At what pressure does Si7Ge8C (Cm) reach a mean nearest-neighbour distance of 2.2618 Å, within 0.0030 Å? To find out, I run calculations with PBE in CP2K 2026.2. The calculations can be set up at 0, 2, 4 and 6 GPa, and at no other settings.

The run at 2 GPa comes out at 2.2856 Å. So far the result is too high. It is known that pressure usually brings the atoms closer together. That points to 4 GPa as the next setting, and it gives 2.2701 Å.

The straight line through the two latest points crosses the target at roughly 5.1 GPa. At 6 GPa, the nearest setting, the value is 2.2559 Å. The target of 2.2618 Å sits between the results for 4 GPa and 6 GPa, two neighbouring settings, and neither result is close enough. So the search stops here without a match. The closest run is 6 GPa, which gives 2.2559 Å. A straight line between the two results would cross the target at about 5.2 GPa.

The runs described so far are listed below in the order in which they were done.

| pressure (GPa) | mean nearest-neighbour distance (Å) |
|---|---|
| 2 | 2.2856 |
| 4 | 2.2701 |
| 6 | 2.2559 |